**Solution: the biaxial strain in its plane needed for a given film height of WTe2 (single layer)**

Problem: find the biaxial strain in its plane for which the film height of WTe2 (single layer) is 4.206 Å, within 0.007 Å. Method: calculations with SevenNet-0, carried out in SevenNet. Calculations can only be carried out at the following settings: -1.5, -0.75, 0, +0.75 and +1.5 %.

The search begins with a run at +1.5 %, which gives 4.141 Å. Next comes +0.75 %, which gives 4.175 Å. It is chosen because the first run, made at the extreme setting, gave a value that was too low, so only settings on the opposite side are left to try. From a straight line through the two latest points, the target should be near +0.07 %. At 0 %, the nearest possible setting, we get 4.208 Å. That result is close enough to 4.206 Å, and the search stops after three runs.